# Matching a set effective hole mass among crystals of three elements

Among 13 crystals of three elements, the search looks for an effective hole mass of 2.18 mₑ, within 0.10 mₑ. Each candidate is calculated in turn with PBEsol in Quantum ESPRESSO 7.5. The table lists the minimum direct gap of every candidate, taken from earlier calculations.

```
candidate,minimum direct gap (eV)
KTaO3 (Pnma),1.700
MgCd2Se3 (I-4m2),1.052
AgAuS (Cmcm),0.337
NaCuO (I4/mmm),1.431
ZnCdCl4 (I-4),3.483
LiBiO3 (R3c),0.863
BaMg2Bi2 (P-3m1),0.513
SrCaO2 (Pnma),3.109
LiSbTe2 (P-3m1),0.744
ZrCO4 (I4_1/amd),4.458
LiNbS3 (R-3),1.080
SnTeO4 (Cmmm),1.747
NbInO4 (C2/m),3.815
```

Guide for crystals of three elements, from earlier results: a larger minimum direct gap mostly comes with a larger effective hole mass. For LiNbS3, the first candidate, the result is 0.79 mₑ. Too low. Next comes SrCaO2, with a larger minimum direct gap of 3.109 eV, giving 1.28 mₑ. That is too low, so a crystal with a larger minimum direct gap is next: ZrCO4, at 4.458 eV. It gives 2.18 mₑ. ZrCO4 meets the target with 2.18 mₑ, after three runs.